The following runs, performed with PBE in VASP, seek the strain along [0001] under uniaxial stress that brings the volume per atom of ZnO (wurtzite) to 12.36 Å³, with a tolerance of 0.01 Å³. Calculations are available only at the following settings: -1.2, 0, +1.2 and +2.4 %.

Starting at +2.4 %, the value obtained is 12.53 Å³. So far the result is too high. It is known that stretching a crystal usually gives it more volume. The search therefore moves to 0 %, which yields 12.41 Å³. The straight line defined by the last two runs meets the target at approximately -1.0 %. The next run is therefore made at -1.2 %, the nearest available setting, giving 12.36 Å³. The search concludes after three runs: at -1.2 % the 12.36 Å³ target is met, with 12.36 Å³.

A complete list of the runs, arranged in the order in which they were made, is given in the table below.

| strain (%) | volume per atom (Å³) |
|---|---|
| 2.4 | 12.53 |
| 0 | 12.41 |
| -1.2 | 12.36 |